## Finding the pressure that gives K4Cd2CS2 (P4/mmm) the wanted density

Target for K4Cd2CS2 (P4/mmm): a density of 3.097 g/cm³, within 0.010 g/cm³. I change the pressure and calculate each setting with PBE in SIESTA 5.4.2. I can only run the calculations at 0, 0.5, 1, 1.5 and 2 GPa.

At 1 GPa the result is 3.160 g/cm³. So far the result is too high. I know that pressure raises the density, so the next setting to try was 0 GPa. It gave 3.021 g/cm³.

The linear estimate from the last two runs is about 0.55 GPa. I used 0.5 GPa, the closest setting, and got 3.093 g/cm³. Close enough to 3.097 g/cm³. Search done.